The aim is to find the pressure at which Te (Pm-3m) has a Fermi velocity of 16.42 ×10⁵ m/s, to within 0.03 ×10⁵ m/s. The runs use PBEsol in GPAW. Only the settings 0, 1, 2 and 4 GPa are available, so the search is limited to these values.

At 4 GPa, the first result is 16.67 ×10⁵ m/s. The value from the first run, made at the extreme setting, is too high. With only one direction left, we take 1 GPa next. The result is 16.27 ×10⁵ m/s. A linear estimate based on the last two runs gives 2.1 GPa. Next is 2 GPa, the closest available setting, with a result of 16.41 ×10⁵ m/s. That result is close enough to the target of 16.42 ×10⁵ m/s, and we stop after three runs.